**CdCl2 (R-3m): finding the number of layers that gives a target minimum direct gap**

To find the number of layers at which CdCl2 (R-3m) has a minimum direct gap of 3.818 eV, within 0.020 eV, a series of PBEsol+D3(BJ) calculations was run in Quantum ESPRESSO. The geometries of the crystals come from an earlier relaxation with PBE+D3(BJ). Only the settings 1, 2, 3 and 5 layers were available for the runs.

The first run, at 2 layers, gives 3.607 eV.

As the result is too low and the direction of change is not yet known, we try 5 layers next and obtain 3.442 eV.

The last step went the wrong way, so the next run is at 1 layer, on the other side. It gives 3.832 eV.

After three runs, the target is reached: 1 layer gives 3.832 eV, close enough to 3.818 eV.

The following table gathers every run from the preceding description, in chronological order.

| layers | minimum direct gap (eV) |
|---|---|
| 2 | 3.607 |
| 5 | 3.442 |
| 1 | 3.832 |